### Biaxial strain in the (0001) plane as a route to a target volume per atom in BaMnO3 (R3m)

This search looks for the biaxial strain in the (0001) plane at which the volume per atom of BaMnO3 (R3m) equals 14.504 Å³, to within 0.070 Å³. All runs are done with PET-OMat-S in UPET. The available settings are 0, +1.5, +3 and +4.5 %, and no others can be run.

The search starts at 0 %. The result is 13.655 Å³. So far the result is too low. It is known that stretching a crystal usually gives it more volume. This points to +1.5 % as the next setting, which gives 14.003 Å³. A straight line through the last two runs reaches the target at about +3.7 %. The nearest available setting is +3 %, which gives 14.360 Å³. The direction was right, but the step was too short. Going further to +4.5 % gives 14.733 Å³. The search ends without a match. Between +3 % and +4.5 %, two adjacent settings, the result passes 14.504 Å³, yet neither lands within the tolerance. +3 % comes closest, giving 14.360 Å³. Interpolating linearly between them gives a setting of about +3.6 %.